The question is at which strain along [111] under uniaxial stress the band gap of ZnGa2O4 (spinel) reaches 3.09 eV, within 0.01 eV. We answer it with r2SCAN calculations in GPAW. The crystal structures had been relaxed with PBEsol before these calculations. Each run must use one of the settings 0, +1.2, +2.4 and +3.6 %. Other settings are not available.

Run 1 is made at 0 %. Result: 3.18 eV.

Because the opening run was made at an extreme setting and already gave a value that is too high, the search can only move in one direction. We continue with +2.4 %, which yields 3.02 eV.

A straight line through the last two runs reaches the target at about +1.4 %. The nearest available setting is +1.2 %, which gives 3.10 eV.

This lies within the tolerance around the target of 3.09 eV, so the search ends after three runs.